## Adjustment of the biaxial strain in the (100) plane for a chosen mean nearest-neighbour distance of Sc2AlGa (Cmmm)

I searched for the biaxial strain in the (100) plane at which the calculated mean nearest-neighbour distance of Sc2AlGa (Cmmm) equals 2.985 Å within 0.002 Å. All runs used PBE in Quantum ESPRESSO 7.5. Only a fixed set of settings could be run, namely 0, +0.8, +1.6 and +2.4 %.

I began at 0 %, which gave 2.949 Å. The last result was too low, and because stretching a crystal usually moves its atoms apart, the following run used +0.8 %. It returned 2.961 Å. The last two runs, joined by a straight line, point to about +2.40 %. I therefore calculated at +2.4 % and obtained 2.984 Å. This falls within the tolerance, and the search was complete.